The aim is the biaxial strain in its plane at which WMoS4 (single layer) has an electron affinity of 4.7 eV, to within 0.1 eV. Calculations use LDA in ABINIT. Geometries come from a prior relaxation with PBEsol. The choice is limited to 0, +1.5, +3 and +6 %, since calculations are possible at these settings and at no others.

Starting at 0 %, the result is 4.2 eV. The first run used the setting at one end of the range, and its result was too low. Only settings on one side remain, so the next run used +1.5 %, which gave 4.5 eV. By a straight line through the last two runs, the target lies at about +2.5 %. Taking the nearest setting, +3 %, the result is 4.7 eV. This is within the tolerance. The search is complete after three runs.